Tuning the longitudinal speed of sound of InN (wurtzite) by share of In replaced by Ga

To establish the share of In replaced by Ga at which the longitudinal speed of sound of InN (wurtzite) equaled 5.26 km/s to within 0.10 km/s, a series of PET-OMAD-S calculations was run in UPET. Only the settings 0, 25, 50, 75 and 100 % were available for the calculations.

We started at 25 % and obtained 5.65 km/s. The value so far was too high, so a second calculation was performed at 75 % to determine the direction. This gave 6.55 km/s.

A linear estimate from the last two runs placed the target near 3 %. The run at 0 %, the closest available setting, yielded 5.31 km/s. This value fell within the tolerance, so the search was concluded after three runs.